### Tuning the transverse strain of HfO2 (P4_2/nmc) by strain along [100] under uniaxial stress

This brief looks for the strain along [100] under uniaxial stress at which HfO2 (P4_2/nmc) has a transverse strain of -0.509 %, to within 0.060 %. The calculations use r2SCAN and are run with the unnamed code. For reference, the available settings are -1.6, -0.8, +0.8 and +1.6 %, and no others.

We begin at -1.6 %, which gives 0.586 %. The current value is too high. From physics, a crystal that is stretched in one direction usually shrinks across it, so the search steps to +0.8 %. This gives -0.272 %. A straight line through the last two runs reaches the target at about +1.46 %. The nearest available setting is +1.6 %, which gives -0.531 %. This falls within the tolerance, so the search is complete.

The table below lists every run described above, in the order in which they were made.

<table>
<tr><th>strain (%)</th><th>transverse strain (%)</th></tr>
<tr><td>-1.6</td><td>0.586</td></tr>
<tr><td>0.8</td><td>-0.272</td></tr>
<tr><td>1.6</td><td>-0.531</td></tr>
</table>